The band gap of SnSiO4 (Pmmm) was calculated with VASP at the r2SCAN level for several values of the pressure, until a value of 2.7 eV was reached within 0.1 eV. The crystal structures had been relaxed beforehand with PBE. The search is limited to the values 0, 5, 10 and 20 GPa, at which calculations can be performed.

A value of 2.1 eV resulted from the initial run at 0 GPa.
The first run was performed at an end of the range of settings and fell short of the target. The remaining candidates therefore lay on one side only, and the calculation was repeated with 5 GPa, giving 2.4 eV.
A straight line through the last two runs reaches the target at about 10.0 GPa. The nearest available setting, 10 GPa, gave 2.7 eV.
This result agrees with the target within the tolerance, so that no further runs were required.